**Target lattice parameter a for PdRuSi (P-62m): a search over share of Ru replaced by Pt**

At which share of Ru replaced by Pt does the lattice parameter a of PdRuSi (P-62m) reach 6.3785 Å, within 0.0080 Å? I answer this with PBEsol calculations in VASP 6.6.1. Available settings: 0, 33.3, 66.7 and 100 %. Calculations at other settings are not possible.

I start at 33.3 % and obtain 6.2874 Å. Too low so far. I probe 0 % to see which way the value moves, and obtain 6.2338 Å. Fitting a straight line to the last two runs, I expect the target near 90 %. The run at 100 %, the nearest option, gives 6.3997 Å. The target lies between the results at 33.3 % and 100 %, so I run 66.7 %, between them. It gives 6.3731 Å. This result lies within the tolerance of the target, and I stop after four runs. I estimate by interpolation that exactly 6.3785 Å corresponds to about 73.5 %.